In this example we wanted to know at which biaxial strain in the (10-10) plane the maximum zone-centre phonon frequency without LO shift of SrGaGeH (P3m1) reached 1176.9 cm⁻¹, within 3.0 cm⁻¹. We answered this with r2SCAN calculations in GPAW 26.7.0. We could only run calculations at -2, -1, 0, +1 and +2 %, so we limited the search to these settings.

The first run, at 0 %, gave 1191.9 cm⁻¹.
Too high. One run did not tell us the direction, so we made a second one at +1 % and got 1175.5 cm⁻¹.
This met the target of 1176.9 cm⁻¹ within the tolerance, so we stopped.
For reference, interpolation between the runs suggested that exactly 1176.9 cm⁻¹ lay at about +0.91 %.